Adjusting biaxial strain in the (0001) plane to reach a target density in Pb2SeS (R-3m)

The question is at which biaxial strain in the (0001) plane the density of Pb2SeS (R-3m) reaches 7.657 g/cm³, within 0.005 g/cm³. Calculations with PET-MAD-S 1.6 in UPET 0.3.1 are used to answer it. The accessible settings are limited to 0, +0.5, +1 and +1.5 %, and the answer is therefore confined to these values.

A first calculation was made at 0 %. It gave 7.753 g/cm³. Since the value so far is too high and stretching a crystal usually lowers its density, the search continued with +1 %. This run gave 7.689 g/cm³. A linear estimate from the last two results places the target near +1.50 %. The run at +1.5 %, the closest setting available, gave 7.660 g/cm³. The result agrees with the target of 7.657 g/cm³ within the tolerance, so no further runs are needed. The search took three runs.